### Adjusting the biaxial strain in the (010) plane to set the band gap of Si3Ge3N8 (Pm)

We sought the biaxial strain in the (010) plane at which the band gap of Si3Ge3N8 (Pm) reaches 2.65 eV, within 0.03 eV, using PBEsol calculations in GPAW. Runs can be carried out only at 0, +0.75, +1.5 and +2.25 %, with no intermediate settings.

A first calculation at +0.75 % gives a value of 3.03 eV. This exceeds the target, so a second run at +1.5 % was needed to see which way to proceed, and it gives 2.86 eV. According to a linear estimate from the last two runs, the target is reached at about +2.43 %. At +2.25 %, the closest available setting, we find 2.65 eV. Since this is within the tolerance, the search is complete after three runs.